**Si (diamond): determination of the share of Si replaced by Ge required for a specified lattice parameter a**

At what share of Si replaced by Ge does Si (diamond) have a lattice parameter a of 5.682 Å, within 0.010 Å? This is determined by calculation, using PBEsol in GPAW 26.7.0. The settings that can be calculated are 0, 25, 62.5, 75 and 100 %. Values in between cannot be run.

Starting at 62.5 %, the value obtained is 5.588 Å. The value is below the target. With only one point the direction is unknown, so we tried 75 %, which gives 5.620 Å. A straight line through the last two runs suggests 99 %. The nearest setting that can be used is 100 %, giving 5.688 Å. This is within tolerance of the target, so the search ends after three runs.